Looking through crystals that contain bismuth for a set value of maximum zone-centre phonon frequency without LO shift

The question is which of 12 crystals that contain bismuth has a maximum zone-centre phonon frequency without LO shift of 514.0 cm⁻¹, to within 30.0 cm⁻¹. The maximum zone-centre phonon frequency without LO shift is calculated for one candidate at a time with AM05 in SIESTA 5.4.2. The volume per atom of each candidate is known from earlier calculations:

```json
[
  {"candidate": "KTiBiO4 (P4/nmm)", "volume per atom (Å³)": 14.06},
  {"candidate": "CoBi (NiAs type)", "volume per atom (Å³)": 18.30},
  {"candidate": "TlBiTeSe (C2/m)", "volume per atom (Å³)": 32.22},
  {"candidate": "RbBiO2 (C2/c)", "volume per atom (Å³)": 21.77},
  {"candidate": "Li2HgBi (F-43m)", "volume per atom (Å³)": 21.96},
  {"candidate": "KMgBi (P4/nmm)", "volume per atom (Å³)": 33.68},
  {"candidate": "MgSn2Bi2 (R-3m)", "volume per atom (Å³)": 29.85},
  {"candidate": "NaBiSeS (R3m)", "volume per atom (Å³)": 25.66},
  {"candidate": "CdSiBi2 (I-42d)", "volume per atom (Å³)": 33.83},
  {"candidate": "MgBi2O6 (C2/m)", "volume per atom (Å³)": 14.18},
  {"candidate": "Ga2BiAs (P-4m2)", "volume per atom (Å³)": 27.72},
  {"candidate": "KCaZrBiO6 (F-43m)", "volume per atom (Å³)": 14.34}
]
```

Earlier results for crystals that contain bismuth show that those with a larger volume per atom mostly have a lower maximum zone-centre phonon frequency without LO shift, which guides the choice here.

The first candidate is TlBiTeSe, and its maximum zone-centre phonon frequency without LO shift comes out as 135.0 cm⁻¹. The value falls short, so we pick RbBiO2, with a smaller volume per atom of 21.77 Å³. Result: 509.2 cm⁻¹. That is the one. Two runs in all.